The question here is which of the 11 crystals that contain cobalt comes to a net spin moment per atom of 0.927 μB, to within 0.070 μB. Calculations are done one candidate at a time, with WC in SIESTA. Geometry relaxation was done separately with PBE, and the resulting structures were used as they stood. The candidates and their densities of states near the Fermi level, as obtained in earlier calculations, are as follows:

\begin{tabular}{lr}
\hline
candidate & DOS within 0.2 eV of the Fermi level (states/eV per atom) \\
\hline
Al2CoCuRu2 (Cmmm) & 0.83 \\
CoNi2Pt (Pmmm) & 1.24 \\
TaCo2Cu (P4/mmm) & 0.65 \\
CoAg (WC type) & 1.13 \\
CoNi2Cu2 (I4/mmm) & 1.34 \\
AlCo (R-3m) & 0.92 \\
LaCoO3 (R-3c) & 0.81 \\
MnCoB2 (Pmn2\_1) & 0.49 \\
MnCo3 (P2/m) & 1.16 \\
ZrHfCo6B (P4mm) & 0.77 \\
Fe4CoNi2 (R-3m) & 1.14 \\
\hline
\end{tabular}

Earlier work on crystals that contain cobalt suggests that their densities of states near the Fermi level and net spin moments per atom mostly rise together, a higher density of states near the Fermi level going with a larger net spin moment per atom. That guided the selection here. The search begins with Fe4CoNi2, whose net spin moment per atom comes out at 2.011 μB. As the result exceeds the target, the next candidate has a lower density of states near the Fermi level. ZrHfCo6B (0.77 states/eV per atom) yields 0.287 μB. Draw a straight line through the last two results. It reaches the target near a density of states near the Fermi level of 0.91 states/eV per atom. The closest remaining candidate is AlCo (0.92 states/eV per atom), and it gives 0.346 μB. The value is below the target, so CoAg is chosen for its higher density of states near the Fermi level of 1.13 states/eV per atom. Its result is 0.882 μB. The result lies within the tolerance, which makes this the crystal being looked for.